### Setting the ionisation energy of Cd2PCl (R3m) by thickness of a film with (11-20) faces

Calculations with r2SCAN+D4 in the unnamed plane-wave code determine at which thickness of a film with (11-20) faces the ionisation energy of Cd2PCl (R3m) reaches 5.55 eV, to within 0.02 eV. Only the settings 4.3, 6.5, 8.6 and 10.8 Å can be computed.

The search starts at 10.8 Å, which gives 5.11 eV. The opening run, at an extreme setting, gave too low a value. That leaves settings on a single side. Next is 8.6 Å, with a result of 5.51 eV. The last step went the right way but not far enough. The next run, further on at 4.3 Å, gives 5.86 eV. The results at 4.3 Å and 8.6 Å bracket the target. A run at 6.5 Å gives 5.55 eV. This matches the target within the tolerance. The search ends here, after four runs.